## Searching crystals that contain hafnium for a target effective electron mass

Among 10 crystals that contain hafnium, the workflow searches for one with an effective electron mass of 0.95 mₑ within 0.03 mₑ. The effective electron mass is obtained from PBEsol calculations in CP2K 2026.2, one candidate at a time. The table below lists the minimum direct gap of each candidate, taken from earlier calculations.

```
candidate          minimum direct gap (eV)
HfNbNO3 (P2_1)                         2.6
ZrHfO4 (I-4m2)                         4.2
HfSn3O8 (I-42m)                        1.5
Hf3N4 (I-43d)                          1.1
KHf2BiO6 (P4/mmm)                      2.7
SrSc2HfO6 (R32)                        2.9
HfSiC2 (P3m1)                          1.4
HfTiPb2O6 (R3m)                        2.5
HfTiO4 (R-3m)                          1.9
SrHfCO (P3m1)                          1.6
```

In earlier results for crystals that contain hafnium, the effective electron mass mostly rises with the minimum direct gap, so that a larger minimum direct gap goes with a larger effective electron mass. The candidates are chosen accordingly. Starting with SrHfCO, the calculated effective electron mass is 0.43 mₑ. To bring the value up, the next candidate should have a larger minimum direct gap. The choice is HfNbNO3, at 2.6 eV, which gives 1.92 mₑ. By a straight line through the two latest results, the target lies near a minimum direct gap of 1.9 eV. So next is HfTiO4, at 1.9 eV: 0.95 mₑ. The search is complete after three runs, because this crystal matches the target within the tolerance.